Screening films that contain phosphorus by ionisation energy

Among 10 films that contain phosphorus, you look for an ionisation energy of 5.804 eV, with a tolerance of 0.030 eV. The calculations run one by one in GPAW with HSE06@PBE. Before these calculations, another method, r2SCAN, relaxed the structures. We start from known values. The next table gives the band gap of each candidate from earlier work.

| candidate | crystal structure | film | band gap (eV) |
|---|---|---|---|
| AlInSbP(11-20) | R3m | 10.8 Å | 1.4 |
| GaP(110) | zinc blende | 5.8 Å | 1.1 |
| Ga5As3P2(100) | Imm2 | 7.9 Å | 1.8 |
| In2AsP(11-20) | R3m | 4.2 Å | 2.3 |
| AlP(11-20) | wurtzite | 15.4 Å | 2.6 |
| BaCd2P2(11-20) | P-3m1 | 4.5 Å | 1.7 |
| Ga2AsP(11-20) | R3m | 9.8 Å | 1.5 |
| MgGeP2(110) | I-42d | 4.1 Å | 2.1 |
| Al2Ga2AsP3(010) | Cm | 3.9 Å | 2.8 |
| GaIn3P4(010) | Cm | 6.1 Å | 1.8 |

We pick candidates with a simple rule that holds for films that contain phosphorus: a larger band gap usually comes with a higher ionisation energy. For AlInSbP(11-20), the first candidate, you obtain 5.329 eV. Since the value falls short of the target, Ga5As3P2(100) comes next, with a larger band gap of 1.8 eV. It gives 5.507 eV. A linear estimate from the last two results points to a band gap near 2.5 eV. The closest remaining candidate is AlP(11-20) (2.6 eV), which yields 6.129 eV. A straight line through the last two results puts the target at a band gap of about 2.2 eV. Of the candidates left, In2AsP(11-20) comes nearest with 2.3 eV, and it gives 5.614 eV. The search ends here without a match. The results so far and the rule that guides the search place the band gap of the wanted crystal between 2.3 eV and 2.6 eV, but none of the untried candidates lies in that range. The closest result is that of In2AsP(11-20), at 5.614 eV.